Candidates are drawn from 12 crystals of space group P-43m, and for each in turn the Debye temperature is calculated with Stillinger-Weber in LAMMPS. The aim is a value of 185.7 K, within 6.0 K.

The mean atomic mass of each candidate is already known and is listed below.

| candidate | mean atomic mass (u) |
|---|---|
| Hg4TeSe3 | 145.9 |
| Cd3HgSe4 | 106.7 |
| Cd3HgS4 | 83.3 |
| Cd3HgTe4 | 131.0 |
| ZnHg3Te4 | 147.2 |
| ZnCd3S4 | 66.4 |
| Hg4Te3S | 152.2 |
| Hg4Te3Se | 158.0 |
| Zn3HgTe4 | 113.4 |
| Zn3CdTe4 | 102.4 |
| Hg4Se3S | 133.9 |
| ZnHg3Se4 | 122.9 |

Earlier results for crystals of space group P-43m show that those with a higher mean atomic mass mostly have a lower Debye temperature. This guides the choice of candidate.

For Hg4Te3S, the first candidate, the Debye temperature comes out at 149.1 K. The value lies below the target, so Hg4Se3S, whose mean atomic mass of 133.9 u is lower, is calculated next, giving 173.9 K. The straight line through the two most recent results meets the target at a mean atomic mass of about 125.2 u. Nearest of the rest is ZnHg3Se4, at 122.9 u, with a result of 185.6 K. As the value meets the target of 185.7 K within the tolerance, the search ends with this crystal.